**Search among films that contain sulfur for a target electron affinity**

Which of 16 films that contain sulfur has an electron affinity of 3.3 eV, within 0.1 eV? The electron affinity is calculated one candidate at a time with HSE06 in VASP 6.6.1. The geometries used here come from a prior LDA relaxation. Earlier calculations provide the band gap for all candidates. They are listed here.

| candidate | crystal structure | film | band gap (eV) |
|---|---|---|---|
| NaLuS2(11-20) | R-3m | 5.7 Å | 2.836 |
| GeS2(10-10) | P3_221 | 11.5 Å | 3.026 |
| IrSbS(100) | Pmn2_1 | 3.8 Å | 0.649 |
| Cd2Pb3S5(001) | – | 15 Å, Cd at the surface | 0.162 |
| Sb4Te3S3(010) | C2/m | 8.1 Å | 1.319 |
| Sn2Pb3S5(001) | – | 15 Å, Sn at the surface | 0.947 |
| Zn5Be15Te2S18(11-20) | – | 9 Å, Te at the surface | 3.328 |
| Mg4Se3S(11-20) | R3m | 8.2 Å | 3.962 |
| ZnS(10-10) | wurtzite | 6.5 Å | 3.682 |
| CdS(001) | rock salt | 16.2 Å | 1.180 |
| CdHgTeS(11-20) | P3m1 | 8.7 Å | 1.918 |
| Ge5Te4S(010) | Cm | 8.1 Å | 0.993 |
| Cd2TeS(11-20) | P3m1 | 8.6 Å | 2.474 |
| PbS(001) | rock salt | 14.6 Å | 1.131 |
| CdHgSeS(11-20) | R3m | 8.4 Å | 1.928 |
| Zn5Se2S3(11-20) | R3m | 7.6 Å | 3.582 |

Earlier data on films that contain sulfur show a trend. A larger band gap mostly comes with a smaller electron affinity.

1. CdS(001) is calculated first. The electron affinity is 4.4 eV.
2. Too high. Next is Zn5Be15Te2S18(11-20), whose band gap is larger at 3.328 eV. The result is 3.3 eV.

This is the crystal sought. The search ends after two runs.